Among 12 films that contain gallium, we look for one with an electron affinity of 3.76 eV, to within 0.03 eV. Candidates are calculated one after another with HSE06@PBE in GPAW. The crystal structures had been relaxed with r2SCAN beforehand. From earlier calculations, the band gap of every candidate is known. The values are:

```
candidate          crystal structure    film  band gap (eV)
AlGa3P2N2(010)                    Cm   5.3 Å          1.914
Ga5P4N(100)                     Imm2   3.7 Å          2.941
Ga6As5P(010)                      Cm  11.9 Å          1.555
Al3Ga3Sb2As4(010)                 Cm  18.8 Å          1.166
Al2GaSb2As(100)                 Imm2   6.4 Å          0.770
GaAlN2(100)                   Pca2_1  10.9 Å          3.419
Ga6Sb2AsP3(100)                   C2  12.3 Å          1.431
Al2GaAs3(010)                   Imm2  18.3 Å          1.612
GaInP2(11-20)                    R3m   8.0 Å          2.013
GaAlP2(11-20)                   P3m1   3.8 Å          2.890
AlGaS3(010)                       Cc  12.8 Å          3.214
AlGaInAs3(10-10)              P6_3mc   7.1 Å          1.653
```

Among films that contain gallium, a larger band gap has mostly gone with a smaller electron affinity in earlier results. The search uses this as a guide.

The first candidate is Ga6Sb2AsP3(100). Its electron affinity comes out at 3.80 eV. To lower the result, Ga6As5P(010) is taken next, with a larger band gap of 1.555 eV. It gives 3.75 eV. The tolerance is met, and the search ends with this crystal.